The task is to determine the biaxial strain in the (11-20) plane that brings the density of ScInO3 (P3m1) to 5.58 g/cm³ ± 0.01 g/cm³, by calculations with MACE-MPA-0 in MACE. The accessible settings are limited to -2.4, -1.2, 0, +1.2 and +2.4 %.

Starting at 0 %, the calculation returns 5.65 g/cm³. So far the result is too high. It is known that stretching a crystal usually lowers its density. The search therefore moves to +1.2 %, which gives 5.58 g/cm³. The search ends here, after two runs. The result is within the tolerance.